**Search for a target Fermi velocity among crystals that contain silver**

Which of 13 crystals that contain silver comes to a Fermi velocity of 3.7 ×10⁵ m/s, within 0.3 ×10⁵ m/s, was determined through successive PBE calculations in Quantum ESPRESSO, one candidate per run. The mean nearest-neighbour distance of each candidate is known from earlier calculations and is listed in the following table.

\begin{tabular}{lr}
\hline
candidate & mean nearest-neighbour distance (Å) \\
\hline
LiAg2Pb (Heusler) & 2.9669 \\
InAg (P3m1) & 2.9694 \\
NiCu2Ag (F-43m) & 2.5759 \\
Li2InAg (F-43m) & 2.8456 \\
InAg2Au (Heusler) & 2.9112 \\
AgMo (P4/nmm) & 2.7062 \\
InAgAuPd (P3m1) & 2.8134 \\
CoAg (Cmmm) & 2.6641 \\
AlAg (Cmmm) & 2.7456 \\
ZnFeNiAg (Pmm2) & 2.5819 \\
Li2TlAg (Heusler) & 2.8625 \\
CoAg (P-3m1) & 2.5649 \\
AgRe (Cmmm) & 2.7093 \\
\hline
\end{tabular}

For crystals that contain silver, earlier calculations indicate that the Fermi velocity is mostly higher where the mean nearest-neighbour distance is larger. The search made use of this.

A calculation for InAg, the first candidate, yields 10.2 ×10⁵ m/s.

The value being too high, the search turns to AgRe, which has a smaller mean nearest-neighbour distance (2.7093 Å). Its calculated value is 5.7 ×10⁵ m/s.

From the last two results, a linear estimate points to a mean nearest-neighbour distance of about 2.5937 Å. Among the crystals not yet calculated, ZnFeNiAg lies nearest, at 2.5819 Å, and gives 3.0 ×10⁵ m/s.

The result lies below the target, and the search moves to a larger mean nearest-neighbour distance. For CoAg (Cmmm) (2.6641 Å) the calculation yields 3.2 ×10⁵ m/s.

As the value is below the target, AgMo is chosen next for its larger mean nearest-neighbour distance of 2.7062 Å, and it gives 3.9 ×10⁵ m/s.

This crystal is therefore the one that was sought, and the search ended there.